The hunt for a set effective electron mass among crystals of space group Cm

Among 8 crystals of space group Cm, the aim is one with an effective electron mass of 0.07 mₑ, give or take 0.01 mₑ. The effective electron mass is calculated with vdW-DF-cx in SIESTA 5.4.2 for one candidate after another. The table below lists the band gap of each candidate, taken from earlier calculations.

| candidate | band gap (eV) |
|---|---|
| Cs2Y2Hg2Se3S3 | 1.74 |
| GaAlN2 | 2.93 |
| GaAlSb2 | 0.37 |
| AlGa2SbAs2 | 0.42 |
| Zn3TeSeS | 1.11 |
| GaAlAs2 | 0.91 |
| GaAlP2 | 1.59 |
| AlGa2As2P | 1.17 |

A useful pattern holds for crystals of space group Cm in earlier results: a larger band gap mostly comes with a larger effective electron mass.

A calculation for AlGa2SbAs2 opens the search and yields 0.04 mₑ. To bring the value up, a crystal with a larger band gap is chosen: GaAlAs2, at 0.91 eV. It gives 0.07 mₑ. This is the crystal the search was looking for, found after two runs.